## Finding the share of Pt replaced by Au that gives Pt2WMo (Pmm2) a target lattice parameter a

Target: a lattice parameter a of 2.7377 Å for Pt2WMo (Pmm2), within 0.0006 Å. The share of Pt replaced by Au is varied in PBEsol runs with Quantum ESPRESSO. Runs are possible only at 0, 6.25, 12.5 and 25 %.

First run at 0 %: 2.7245 Å. The opening run took the outermost setting and fell short of the target. This leaves a single direction open. Moving to 12.5 % gives 2.7352 Å.

Moving further in the same direction, to 25 %, gives 2.7374 Å. This is within tolerance of the target, so the search ends.